At what biaxial strain in the (001) plane does the strain normal to the plane of WMoS4 (Pm) equal 0.38 % to within 0.04 %? This is determined by GFN1-xTB calculations in tblite 0.8.0. Only the settings -1, -0.5, +0.5 and +1 % can be computed.

At -0.5 % the calculation yields 0.17 %. The current result is too low, and a crystal that is stretched in a plane usually gets thinner across it. The search therefore moves to -1 %. Result: 0.36 %. The result lies within the tolerance, so the search ends here.